At which thickness of a film with (10-10) faces does the density of states near the Fermi level of Zr (hcp) come to 1.7 states/eV per atom, within 0.1 states/eV per atom? Runs with PBE in GPAW were made to find out. These calculations used structures relaxed previously with PBEsol. Runs were possible only at the following settings: 8.3, 11, 13.8 and 16.5 Å.

The search began at 16.5 Å, which gave 1.2 states/eV per atom. With the first run already at the end of the available settings and its result too low, only one side was left to search. The run at 11 Å followed and gave 1.4 states/eV per atom. Still short of the target after a step in the right direction, the search continued to 8.3 Å. It gave 1.7 states/eV per atom. This was close enough to 1.7 states/eV per atom, and the search was closed after three runs.

Each run described above appears below, in the order in which it was made.

```
thickness (Å)  DOS within 0.2 eV of the Fermi level (states/eV per atom)
16.5                                                                 1.2
11                                                                   1.4
8.3                                                                  1.7
```